The goal is the share of Al replaced by Sc at which AlN (wurtzite) has a density of 3.32 g/cm³, to within 0.02 g/cm³. Runs use PBEsol in Quantum ESPRESSO. Only the settings 0, 25, 50, 75 and 100 % are available for runs.

We start at 0 % and obtain 3.25 g/cm³. 25 % is tried next and gives 3.33 g/cm³. It was the only direction left, because the first run used an extreme setting and its value was too low. This meets the target of 3.32 g/cm³ within tolerance, and the search ends after two runs in total. An interpolation between the runs puts the exact value of 3.32 g/cm³ at about 21.9 %.